### Target volume per atom of SnPb3Te4 (P4/mmm) and the biaxial strain in the (001) plane that yields it

The aim is to find the biaxial strain in the (001) plane that brings the volume per atom of SnPb3Te4 (P4/mmm) to 34.21 Å³, within 0.20 Å³. We answer this with AM05 in SIESTA. The available settings are limited to -2.4, -1.2, 0, +1.2 and +2.4 %.

A first run at -1.2 % gives a value of 32.76 Å³.

We know that stretching a crystal usually gives it more volume. As the present value is too low, the search continues with 0 % and obtains 33.56 Å³.

The last two runs define a straight line that meets the target at about +1.0 %. We therefore calculate at +1.2 %, the nearest option, which gives 34.34 Å³.

The result meets the target of 34.21 Å³ within the tolerance, so the search stops after three runs.